### Finding the biaxial strain in its plane that gives InClO (single layer) a wanted ionisation energy

At which biaxial strain in its plane does the ionisation energy of InClO (single layer) reach 7.99 eV, within 0.01 eV? This is answered with optB88-vdW calculations in SIESTA. Only the following settings can be run: -1.2, 0, +1.2 and +2.4 %.

We start at +2.4 % and obtain 8.01 eV.
Next run: +1.2 %, which gives 7.95 eV. It was chosen because the first run used a setting at one end of the range and gave too high a value, so all remaining candidates lie on one side.
No available setting meets the tolerance. The target 7.99 eV falls between the results of the neighbouring settings +1.2 % and +2.4 %. Of these, +2.4 % comes closest, at 8.01 eV. Drawing a straight line between the two results, the target would be reached at about +2.0 %.